**Picking a crystal with a given Young's modulus from crystals that contain bismuth**

Using PBE in VASP, we calculate the Young's modulus of 13 crystals that contain bismuth one by one until one comes within 6.0 GPa of 133.7 GPa.

The table below lists the mean nearest-neighbour distance for each candidate, as found in earlier calculations.

```
candidate     structure  mean nearest-neighbour distance (Å)
GaBi        zinc blende                                2.794
Sr6BiPN2          Fm-3m                                2.801
Ba2TaBiO6         Fm-3m                                2.253
SnPbBi2O6           R-3                                2.199
Ga3BiAs2          I-4m2                                2.563
Li2AgBi         Heusler                                2.911
Al2InBi2As           Cm                                2.633
ScAlBi2O6         P-6m2                                2.065
LuAl2BiO6            R3                                1.986
BaNaTiBiO6        F-43m                                2.177
Ga3BiP2           I-4m2                                2.480
YBiO4          I4_1/amd                                2.071
TlBi2            P6/mmm                                3.357
```

In earlier results for crystals that contain bismuth, the crystals with a lower Young's modulus were mostly the ones with a larger mean nearest-neighbour distance, so we use the mean nearest-neighbour distance to guide the search.

1. The first candidate, BaNaTiBiO6, gives 188.2 GPa.
2. That is too high, so we pick a crystal with a larger mean nearest-neighbour distance next: Ga3BiP2, whose mean nearest-neighbour distance is 2.480 Å. It gives 79.5 GPa.
3. From the last two results, a straight line suggests a mean nearest-neighbour distance of about 2.329 Å. Among the remaining crystals, Ba2TaBiO6 with 2.253 Å is closest. It gives 136.1 GPa.

This one is close enough to 133.7 GPa: Ba2TaBiO6 gives 136.1 GPa. That makes three runs altogether.